I looked for the biaxial strain in the (001) plane that brings the band gap of Ba2ZrPbO6 (I4/m) to 2.415 eV, within 0.010 eV, using r2SCAN in VASP and trying one setting after another. Runs are possible only at -0.8, 0, +0.8 and +1.6 %, so that is the set of settings to choose from.

The first run, at 0 %, gave 2.485 eV. Since the result was too high and one point alone gives no direction, I added a run at +1.6 %, which came out at 2.332 eV.

A linear estimate from the last two runs gives roughly +0.73 %, and since +0.8 % is the nearest available setting, I ran that and obtained 2.414 eV. Since this lies within the tolerance, the search was complete after three runs.